We look for the biaxial strain in the (0001) plane at which SiC (P6_3mc) has a density of 3.17 g/cm³, within 0.01 g/cm³, using PET-OMAD-S calculations in UPET 0.3.1. Calculations are available only at the following settings: -1.6, -0.8, 0, +0.8 and +1.6 %.

At +1.6 %, the result is 3.13 g/cm³.
The value so far is too low. Since stretching a crystal usually lowers its density, the next run moves to +0.8 %, which gives 3.17 g/cm³.
The result is close enough to the target of 3.17 g/cm³, and the search stops here.